Which of the crystals that contain sulfur has the band gap we need

The question for this entry: which of 9 crystals that contain sulfur has a band gap of 1.129 eV, within 0.020 eV? We calculate the band gap with PBEsol0 in VASP, one candidate at a time. Keep in mind that the geometries were taken from a rev-vdW-DF2 relaxation done beforehand. Each candidate's mean atomic mass is known in advance and given below.

| candidate | structure | mean atomic mass (u) |
|---|---|---|
| Bi2TeSeS | C2/m | 131 |
| Sn2SbAsTe4S | C2/m | 109 |
| BiSb3S6 | R3m | 77 |
| Sc2Ge2S5 | P-3m1 | 44 |
| P2TeSeS | C2/m | 60 |
| BiSb3Se5S | Pm | 100 |
| Bi2Sb6SeS11 | Pm | 79 |
| Ge2Sn2Se3S | Pm | 81 |
| BiSb3Se2S4 | Pm | 86 |

For crystals that contain sulfur, earlier results show a band gap that is mostly smaller where the mean atomic mass is higher. We let this guide which candidate to try. The first candidate is Sc2Ge2S5. Its band gap comes out as 1.997 eV. That is too high, so next we take a crystal with a higher mean atomic mass: BiSb3Se5S, whose mean atomic mass is 100 u. It gives 1.014 eV. The linear estimate says a mean atomic mass of about 93 u. We pick BiSb3Se2S4, whose mean atomic mass of 86 u is the closest available, and obtain 1.132 eV. That meets the target of 1.129 eV within the tolerance, and the search stops here.